Which of 13 crystals of space group C2/c that contain oxygen gives a band gap of 3.80 eV? We accept results within 0.20 eV. Calculations use PBE in VASP, one candidate at a time.

Earlier calculations cover the formation energy of each candidate. The values are collected in this table.

```
candidate,formation energy (eV/atom)
Ta2O5,-2.8456
HfSi2O6,-3.0402
Zn3P2O8,-1.9532
K2CO3,-1.8012
Li3Ni2SbO6,-1.4093
TiVO4,-2.6837
TaNbH2O6,-2.2143
ZrSi2O6,-2.9982
VAg3O4,-1.1402
CaAg2O2,-1.2064
TiSi2O6,-2.8615
AlAuO3,-1.3363
YTaO4,-3.2799
```

In earlier results for crystals of space group C2/c that contain oxygen, candidates whose formation energy is higher mostly have a band gap that is smaller. We rely on this when choosing. Candidate 1 is VAg3O4. It gives 0.99 eV. The result is below the target. The next candidate should have a lower formation energy. We take TaNbH2O6, whose formation energy is -2.2143 eV/atom, and get 3.67 eV. This crystal matches the target within the tolerance. The search is done.